The aim is to find which of 15 crystals that contain cadmium has a density of 6.61 g/cm³, within 0.10 g/cm³. The density is calculated for one candidate at a time with LDA in VASP 6.6.1. The candidates and their known mean atomic mass are as follows.

\begin{tabular}{lr}
\hline
candidate & mean atomic mass (u) \\
\hline
Cd3HgTe4 (P-43m) & 131.03 \\
Mg4CdNiO6 (P2/m) & 30.36 \\
Sc2CdS4 (P1) & 47.22 \\
Cd3As2 (Pn-3m) & 97.41 \\
MgZn2CdO4 (Pmm2) & 41.43 \\
Zn3CdS4 (P-43m) & 54.60 \\
ZnCd5Te6 (P3m1) & 116.09 \\
Y2CdSe4 (spinel) & 86.59 \\
HgCdSe2 (R3m) & 117.74 \\
ZnCd2Se3 (Cc) & 87.85 \\
CdSe (wurtzite) & 95.69 \\
CdSiSb2 (P3m1) & 96.00 \\
CdS (wurtzite) & 72.23 \\
Zn4CdCuO6 (R3) & 44.46 \\
Cd2PbO4 (spinel) & 70.86 \\
\hline
\end{tabular}

In earlier results for crystals that contain cadmium, the mean atomic mass and the density mostly rise together: a higher mean atomic mass comes with a higher density. This is used to select candidates.

For the first candidate, ZnCd2Se3, the density comes out as 5.77 g/cm³. The result is too low, so the next candidate has a higher mean atomic mass: ZnCd5Te6, at 116.09 u. It gives 6.00 g/cm³. Since the value is below the target, a crystal with a higher mean atomic mass is chosen next. This is Cd3HgTe4 (131.03 u), which gives 6.55 g/cm³. The value falls inside the tolerance. This is the crystal the search was for.